Which of 12 crystals that contain lithium has a formation energy within 0.090 eV/atom of -1.895 eV/atom? Candidates are calculated one by one with PBEsol in VASP. The following values of the mean nearest-neighbour distance come from earlier calculations on the candidates.

| candidate | structure | mean nearest-neighbour distance (Å) |
|---|---|---|
| LiSbS2 | Pmmm | 2.45 |
| LiGaPtCl6 | P-31c | 2.42 |
| Na3LiV4O12 | C2 | 1.80 |
| Li2GeS3 | Cc | 2.26 |
| LiGeBO4 | I-4 | 1.59 |
| Li4Ag2BiSb | P-4m2 | 2.85 |
| Li4SiSnP4 | Amm2 | 2.39 |
| Li2Sn2O5 | Ccc2 | 1.94 |
| NaLiTa2O6 | Cmmm | 2.07 |
| LiAgCO3 | Cc | 1.55 |
| Li4SiSnSb4 | Amm2 | 2.71 |
| Li2Ge2O5 | Ccc2 | 1.78 |

Earlier results for crystals that contain lithium show that those with a larger mean nearest-neighbour distance mostly have a higher formation energy. This guides the choice of the next candidate.

Starting with LiSbS2, the result is -0.444 eV/atom.

Above target. Next is Li2Ge2O5, chosen for its smaller mean nearest-neighbour distance (1.78 Å), with the result -1.935 eV/atom.

The value falls inside the tolerance. This is the crystal the search was for.